Which of 12 crystals that contain indium has a maximum zone-centre phonon frequency without LO shift of 404.4 cm⁻¹, within 20.0 cm⁻¹? The maximum zone-centre phonon frequency without LO shift is calculated for one candidate at a time with r2SCAN in the unnamed code. For each candidate the mean atomic mass is known beforehand:

```
candidate	mean atomic mass (u)
InCd2AgSe4 (I-42m)	95
Al2GaInP4 (P-4m2)	45
GaIn3As4 (R3m)	89
AlGaIn2Se4 (I-42m)	80
Al5InN6 (P31m)	28
GaIn2As2N (I-4m2)	77
InBSbAs (R3m)	81
InAlN2 (C2/m)	42
In3AsPN (P3m1)	77
In2SbP (P-4m2)	96
In2SbN (P-4m2)	91
LiInO (P4/mmm)	46
```

Candidates are selected according to a trend among crystals that contain indium: earlier results show that a higher mean atomic mass mostly goes with a lower maximum zone-centre phonon frequency without LO shift.

Starting with Al2GaInP4, the result is 461.9 cm⁻¹.

The value is too high. GaIn2As2N is calculated next, because its mean atomic mass of 77 u is higher. The result is 417.8 cm⁻¹.

It is thus the crystal sought, found after two runs.